Goal: a band gap of 2.27 eV (within 0.02 eV) for TaNbO5 (Pmn2_1), reached by changing the biaxial strain in the (010) plane. Calculations were done with PBEsol in VASP. Only the settings -1.5, -0.75, 0, +0.75 and +1.5 % were available for the runs.

Starting at 0 %, we obtained 2.06 eV. The value fell short of the target. To find the direction, we added a run at +1.5 % and obtained 1.87 eV.

Drawing a straight line through the last two results put the target near -1.66 %. The closest setting we could use was -1.5 %. It gave 2.28 eV. The target was met at -1.5 % with 2.28 eV.

The runs described above are collected in the following table, in the order they were made.

| strain (%) | band gap (eV) |
|---|---|
| 0 | 2.06 |
| 1.5 | 1.87 |
| -1.5 | 2.28 |